We seek the strain along [0001] under uniaxial stress for which the volume per atom of Co3PdSi3Ge (R3) equals 12.090 Å³ within 0.008 Å³. The calculations are done with PBE using Quantum ESPRESSO. The set of possible settings was limited to -3.6, -2.4, -1.2 and 0 %.

A first calculation at 0 % returns 12.138 Å³.

The value obtained so far is too high. Since stretching a crystal usually gives it more volume, the search moves to -1.2 %. This run gives 12.088 Å³.

The result falls within the tolerance. In total, the search took two runs.